Which of 9 crystals of space group Cmcm had a minimum direct gap of 1.54 eV, within 0.09 eV? To find out, we calculated the minimum direct gap of one candidate at a time, using PBEsol in the unnamed plane-wave code.

We began by looking up the volume per atom of each candidate, which earlier calculations had already provided. These values are collected here.

```
candidate  volume per atom (Å³)
Ag2S                       19.4
Rb2PdP2                    28.0
Si                         21.6
TlSnI3                     38.4
WO3                        13.9
C                           6.1
Ga2O3                       9.2
TiAl2O5                    10.2
TlPO4                      13.2
```

Among crystals of space group Cmcm, a larger volume per atom had mostly gone together with a smaller minimum direct gap in earlier results. This pattern helped us decide which candidate to try. The search started with WO3. The calculation gave 1.43 eV. Since the value was too low, the next candidate needed a smaller volume per atom. We took TlPO4 (13.2 Å³), which gave 1.16 eV. The result for TlPO4 moved away from the target, against the rule of thumb. So the volume per atom was not all that mattered. We continued the search. Since the value was too low, the next candidate needed a smaller volume per atom. We took Ga2O3 (9.2 Å³), which gave 1.53 eV. Its result fell within the tolerance of the target, and we ended the search after three runs.